To find out which biaxial strain in the (001) plane brought the volume per atom of ZrHf2TiO8 (C222) to 13.454 Å³ (within 0.020 Å³), I did a series of calculations in Quantum ESPRESSO with PBEsol. The set of settings open to calculation was 0, +1.2, +2.4 and +3.6 %, and nothing else.

The starting point was 0 %, and the run there gave 13.335 Å³. Since stretching a crystal usually gives it more volume and the current value was too low, the next run went to +1.2 %. That run gave 13.457 Å³. The result was within the tolerance, which ended the search after two runs. Interpolating between the runs, exactly 13.454 Å³ would have been reached at about +1.17 %.